We want to find, among 13 crystals that contain ruthenium, one with a formation energy of -0.678 eV/atom give or take 0.070 eV/atom. Each candidate is calculated in turn using CP2K with PBE. To guide the choice, here is the known mean atomic mass of each candidate.

```
candidate,structure,mean atomic mass (u)
RuSi,WC type,64.6
NbRuMo2,Heusler,96.5
CoRu2Si6,P-3m1,47.7
NiRhRu2,P3m1,90.9
Co2RhRu,C2/m,80.5
Lu2CoRuC2,Pmmm,89.0
Ga5Co2Ru3,R-3m,77.0
Ru6WMo,P-6m2,110.8
TiRuSi,Pnma,59.0
CoPt2RuSi4,Pm,82.8
TiRuPb2O6,P4/mmm,65.9
TiTaCoRu,P4mm,97.2
Sr2HfRuO6,I4/m,55.1
```

Previous results for crystals that contain ruthenium show formation energy mostly increasing with mean atomic mass, so the candidates are chosen with that in mind.

Our first calculation is for TiRuPb2O6, with a result of -1.615 eV/atom.

Too low, so we pick a candidate with a higher mean atomic mass. Lu2CoRuC2 has 89.0 u and gives -0.315 eV/atom.

A linear estimate from the last two results points to a mean atomic mass of roughly 82.5 u. We take CoPt2RuSi4, at 82.8 u the nearest one left, and obtain -0.639 eV/atom.

This crystal meets the target within the tolerance. The search took three runs in total.